At which biaxial strain in the (001) plane does the minimum direct gap of ScAlGaInO6 (Cm) reach 5.03 eV, within 0.03 eV? To answer this, we ran PBE0 calculations in VASP. Before these calculations, all structures had been relaxed with PBEsol. We only have calculations at -1.2, 0, +1.2 and +2.4 %, so those are the settings to choose from.

The first run, at -1.2 %, gives 5.63 eV.

An extreme setting was tried first. The value there is too high. Only one direction is left open. Setting 0 % is run next. It yields 5.45 eV.

The last two points, joined by a straight line, hit the target at about +2.8 %. At +2.4 %, the nearest setting on offer, the result is 5.03 eV.

It is within the tolerance, so the search is done after three runs.

Below is every run from this entry, sorted by when it was made.

| strain (%) | minimum direct gap (eV) |
|---|---|
| -1.2 | 5.63 |
| 0 | 5.45 |
| 2.4 | 5.03 |